At which biaxial strain in the (001) plane does the Fermi velocity of FeNiPdPt (Pmmm) reach 3.08 ×10⁵ m/s, to within 0.01 ×10⁵ m/s? Calculations with PBE in Quantum ESPRESSO can answer that. The calculations can only be run at a fixed set of settings: 0, +1, +2 and +3 %.

At +2 %, the starting point, the result is 2.97 ×10⁵ m/s. Too low, then. To learn which way the value moves, a second calculation at +3 % follows, and it yields 2.94 ×10⁵ m/s. The last step went the wrong way, so the next run is on the other side, at +1 %. It gives 3.03 ×10⁵ m/s. Going by a straight line through the last two runs, the target should be near -0.1 %. The nearest setting, 0 %, produces 3.08 ×10⁵ m/s. That is within the tolerance, so the search ends after four runs.